Problem: find the strain along [0001] under uniaxial stress for which the calculated transverse strain of BaTiO3 (R3m) lies within 0.04 % of -0.31 %. Method: CHGNet 0.3.0+D3(BJ), in the chgnet package. Only the following settings are available for runs: -1.6, -0.8, +0.8 and +1.6 %.

The run at -1.6 % comes first and gives 0.40 %. Because a crystal that is stretched in one direction usually shrinks across it, a result that is too high points toward -0.8 %. Running at -0.8 %, we obtain 0.22 %. From a straight line through the last two points we estimate +1.56 %. The closest setting available is +1.6 %, giving -0.31 %. The value falls within the tolerance, so no further runs are needed. In all, the search took three runs.